The task is to find, among 13 crystals that contain tungsten, a crystal with a density of 6.790 g/cm³, give or take 0.400 g/cm³. Calculations with SevenNet-0, carried out in SevenNet 0.13.0, are made for one candidate after another. The mean atomic mass is already known for every candidate, and the table below lists it.

| candidate | mean atomic mass (u) |
|---|---|
| WO3 (Pbcn) | 58.0 |
| V3W (Fm-3m) | 84.2 |
| TiTa4WC6 (C2/m) | 85.6 |
| HfWTe8 (P422) | 138.3 |
| Sr2CuWO6 (Fm-3m) | 51.9 |
| RuW (WC type) | 142.5 |
| WMoO6 (P4mm) | 47.0 |
| Re2W (Fmmm) | 185.4 |
| NbW2CN2 (Cm) | 83.4 |
| Sr2MgWO6 (I4/m) | 47.9 |
| WMo2N3 (C2/m) | 69.6 |
| VWSi2Ge2 (P4/mmm) | 72.7 |
| TiV2WO8 (Pm) | 38.5 |

In earlier results for crystals that contain tungsten, a higher mean atomic mass has mostly been accompanied by a higher density. We use this trend to decide which of the candidates to examine.

For the first candidate, RuW, the density is found to be 15.646 g/cm³. Since the value lies above the target, we turn to a crystal with a lower mean atomic mass, namely WO3 with 58.0 u, and obtain 6.684 g/cm³. This crystal is therefore the one the search was looking for.